Which of the films with (110) faces has the ionisation energy I want?

My aim was a crystal with an ionisation energy of 4.693 eV, within 0.090 eV, chosen from 10 films with (110) faces. I calculated each candidate's ionisation energy in turn with PBEsol in the unnamed code.

Before choosing, it helps to look at the band gap of the candidates, which earlier calculations have already supplied. The table below gathers them.

| candidate | crystal structure | film | band gap (eV) |
|---|---|---|---|
| Sr2HfSiO6(110) | Fm-3m | 10.9 Å | 1.4 |
| SiGe(110) | zinc blende | 11.8 Å, H-capped | 0.9 |
| WSiO4(110) | I4_1md | 6.5 Å | 0.3 |
| Bi2SeO6(110) | Ccce | 8.0 Å | 2.6 |
| Ga3Sb2As(110) | Cmc2_1 | 4.1 Å | 1.5 |
| AlAs(110) | zinc blende | 10.0 Å | 0.7 |
| AlN(110) | zinc blende | 6.2 Å | 2.5 |
| MgSiO3(110) | Cmcm | 5.2 Å | 3.6 |
| TiWSi2Ge2(110) | F222 | 4.1 Å | 0.0 |
| Ba4P2O(110) | Cmce | 6.5 Å | 0.9 |

For films with (110) faces, earlier results show a clear tendency: a larger band gap mostly comes with a higher ionisation energy. I let this guide the choice. I began with MgSiO3(110) and got 6.798 eV. That is too high, so next comes a crystal with a smaller band gap: Ga3Sb2As(110), with 1.5 eV. It gives 5.302 eV. Drawing a straight line through the last two results, I expect the target near a band gap of 0.6 eV. The closest candidate left is AlAs(110), at 0.7 eV, which gives 5.358 eV. Against the rule of thumb, the result for AlAs(110) drifted away from the target. The band gap alone does not decide, and I went on. Since the value is too high, I chose TiWSi2Ge2(110), with a band gap of 0.0 eV, which is smaller. The result is 4.351 eV. A linear estimate points to a band gap of roughly 0.2 eV. Among the remaining crystals, WSiO4(110) is closest at 0.3 eV, and its result is 4.753 eV. That meets the target of 4.693 eV, so this crystal is the one.